At what pressure does the band gap of KNaFeF4 (I4mm) reach 0.61 eV, to within 0.01 eV? We answer this with calculations using vdW-DF2 in SIESTA. The atomic positions and cell shapes come from an earlier relaxation with PBEsol. The choice is restricted to 0, 3, 6, 9 and 12 GPa, since these are the only settings at which a run can be made.

We begin at 6 GPa and obtain 0.57 eV. Too low, then. One point says nothing about direction, so we add a run at 9 GPa and obtain 0.55 eV. Drawing a straight line through the last two results, we expect the target at roughly 0.0 GPa. We run at 0 GPa, the closest available setting, and obtain 0.65 eV. By a straight-line estimate from the two latest runs, we need about 3.6 GPa. The closest setting is 3 GPa, which gives 0.61 eV. This meets the tolerance, and no further runs are needed.